Target volume per atom in crystals that contain magnesium

We search 13 crystals that contain magnesium for a volume per atom of 18.1 Å³, within 0.9 Å³. One candidate is calculated at a time, with PET-OMat-S in UPET 0.3.1.

The mean atomic mass is already known for each candidate:

```
candidate,structure,mean atomic mass (u)
MgNb3,Pm-3n,75.8
MgVPO6,Cm,22.5
Mg5ZnO6,P2/m,23.6
KMgSb,P4/nmm,61.7
MgGa2Se4,I-42m,68.5
La2MgTl,Heusler,126.6
Mg2CdS3,Cmc2_1,42.9
Mg6Zn2AlN,P4/mmm,31.8
MgZnCd2Te4,Ama2,103.1
MgCr2S4,spinel,36.6
MgNi2Sn,Heusler,65.1
MgCoNi2C,P4/mmm,42.5
Mg4Cu4Se3S5,R3m,46.8
```

Earlier results for crystals that contain magnesium show that those with a higher mean atomic mass mostly have a larger volume per atom. This guides the choice.

Candidate 1 is MgGa2Se4, with a result of 26.1 Å³. Above the target, so we move to a lower mean atomic mass. MgCr2S4 has 36.6 u and gives 19.0 Å³. This is the one that was looked for. The search stops after two runs.